### How to tune the Poisson's ratio of Al4PN3 (Pm) through the share of Al replaced by Ga

We look for the share of Al replaced by Ga at which Al4PN3 (Pm) has a Poisson's ratio of 0.2950. A result within 0.0005 of this counts as a match. All runs use SevenNet-l3i5 in SevenNet. It helps to know from the start that runs are possible only at 0, 25, 50 and 75 % and at no setting in between.

We begin at 0 %. This first run gives 0.3060. A value that is too high at an extreme setting narrows the search a good deal: only the settings on one side are left. Following this, we move on to 25 %. The calculation gives 0.3000. A straight line through the last two runs reaches the target at about 46 %. The nearest setting available is 50 %, and it gives 0.2978. A linear estimate from the last two runs puts the target at about 82 %. The nearest setting we can use is 75 %, which gives 0.2951. This is within the tolerance, so we stop. In total the search needed four runs.